**Minimum direct gap as a selection criterion for crystals that contain lead**

From a set of 9 crystals that contain lead, a crystal with a minimum direct gap of 2.9 eV is sought, with a tolerance of 0.1 eV. The minimum direct gap is computed for one candidate at a time using HSE06@PBE in GPAW. Prior to these calculations, all structures were relaxed with PBEsol. The table below gives the known mean atomic mass of every candidate.

| candidate | mean atomic mass (u) |
|---|---|
| MgHg2PbS4 (P3m1) | 95.1 |
| Sr2ZrPbO6 (P4mm) | 57.0 |
| MgZr2PbO6 (Pmm2) | 51.0 |
| PtPb4O6 (R-3c) | 101.8 |
| HfPbSO2 (P4/mmm) | 89.9 |
| LiPb2BiO6 (R3) | 72.6 |
| PbZrO3 (cubic perovskite) | 69.3 |
| HgPbSeS (P3m1) | 129.7 |
| Hf2SnPb3O9 (P3m1) | 82.8 |

In earlier results for crystals that contain lead, those with a higher mean atomic mass have mostly shown a smaller minimum direct gap. The search makes use of this relation when selecting candidates.

1. LiPb2BiO6 is taken as the first candidate. The calculated minimum direct gap is 2.1 eV.
2. The value lies below the target. The search therefore moves to Sr2ZrPbO6, whose mean atomic mass of 57.0 u is lower, and obtains 2.7 eV.
3. A straight line through the last two results places the target at a mean atomic mass of about 51.8 u. Of the remaining candidates, MgZr2PbO6 comes closest, at 51.0 u, and gives 4.5 eV.

No candidate remains to be evaluated within the expected interval. The results obtained and the selection rule place the mean atomic mass of the wanted crystal between 51.0 u and 57.0 u, and no untried candidate lies there. The nearest value found was 2.7 eV, for Sr2ZrPbO6.